## Target volume per atom of TaNbCN (Pm): scan over strain along [100] under uniaxial stress

The question was at which strain along [100] under uniaxial stress the volume per atom of TaNbCN (Pm) would come to 13.535 Å³, with a tolerance of 0.010 Å³. Calculations with r2SCAN in VASP 6.6.1 were used to answer it. Runs were limited to -3, -1.5, 0, +1.5 and +3 %, and the answer was sought among these settings only.

At 0 %, the first calculation gave 13.610 Å³. Because stretching a crystal usually gives it more volume, a value that was too high pointed towards -1.5 %. The run at -1.5 % gave 13.540 Å³. This met the requirement, and no further runs were made.